We sought the crystal among 14 crystals that contain silicon whose formation energy is -0.4560 eV/atom, within 0.1000 eV/atom. The formation energy was calculated for one candidate at a time with MS2 in VASP 6.6.1. The mean nearest-neighbour distance of each candidate is known from earlier calculations and is listed below.

```
candidate	mean nearest-neighbour distance (Å)
OsSi (CsCl type)	2.5397
Si5GeSnC5 (R3)	1.9438
Si3P4 (Fd-3m)	2.3062
WSi (CsCl type)	2.6201
SiGe (wurtzite)	2.4010
Si3Sn3N8 (Pm)	1.8139
SiGe (zinc blende)	2.4052
Zr3Si5C8 (P-4)	1.9521
Si2GeO6 (C2)	1.6340
NbMoSi (P-62m)	2.5606
SiGeO4 (Cmmm)	1.8062
Si3Ge5Sn2 (I-4m2)	2.4673
Si3As4 (Fd-3m)	2.4220
Si3Sb4 (Fd-3m)	2.6295
```

Among crystals that contain silicon, a larger mean nearest-neighbour distance mostly goes with a higher formation energy, according to earlier results. We use this to guide the search. The first candidate was Si3Sb4, with a formation energy of 0.4699 eV/atom. With the result above the target, we turned to Si3P4, whose mean nearest-neighbour distance of 2.3062 Å is smaller. It yielded 0.0043 eV/atom. The last two results define a straight line that reaches the target at a mean nearest-neighbour distance of about 1.9866 Å. The nearest remaining candidate, Zr3Si5C8 with 1.9521 Å, gave -0.0116 eV/atom. The last result exceeded the target. We therefore moved to a smaller mean nearest-neighbour distance and calculated SiGeO4 (1.8062 Å), obtaining -2.2834 eV/atom. A straight line through the last two results puts the target at a mean nearest-neighbour distance of about 1.9236 Å. Of the remaining candidates, Si5GeSnC5 comes nearest, at 1.9438 Å, and it gave 0.0864 eV/atom. A linear estimate based on the last two results points to a mean nearest-neighbour distance of about 1.9123 Å. The next candidate was therefore Si3Sn3N8, at 1.8139 Å, which gave -0.3638 eV/atom. It is therefore the crystal that was looked for. The search required six runs.